# Tuning the volume per atom of SrTa2Bi2O9 (I4/mmm) by biaxial strain in the (001) plane

Which biaxial strain in the (001) plane gives SrTa2Bi2O9 (I4/mmm) a volume per atom of 13.12 Å³, within 0.02 Å³? Runs with PBEsol in VASP are used to find it. Runs are available only at -3, -2, -1 and 0 %.

The first setting is 0 %. It gives 13.35 Å³. So far the result is too high. Because stretching a crystal usually gives it more volume, the search moved to −1 %. That run gave 13.23 Å³.

The last two runs, joined by a straight line, point to about −1.9 %. The next run is at −2 %, the nearest setting. It gives 13.11 Å³. The search finished after three runs. The last result is within the tolerance.